The biaxial strain in the (001) plane is sought at which the Fermi velocity of MnFe2 (Fmmm) comes to 3.503 ×10⁵ m/s, to within 0.008 ×10⁵ m/s. Runs use r2SCAN with VASP. Before these calculations, all structures had been relaxed with PBEsol. Calculations are available only at -4.5, -3, -1.5 and 0 %.

Starting at 0 %, the run gives 3.644 ×10⁵ m/s. A value above the target at the end of the range leaves only one direction open. The run with -1.5 % comes next and gives 3.568 ×10⁵ m/s. Drawing a straight line through the last two runs puts the target near -2.8 %. The closest available setting is -3 %, which gives 3.508 ×10⁵ m/s. This satisfies the tolerance. No more settings are tried.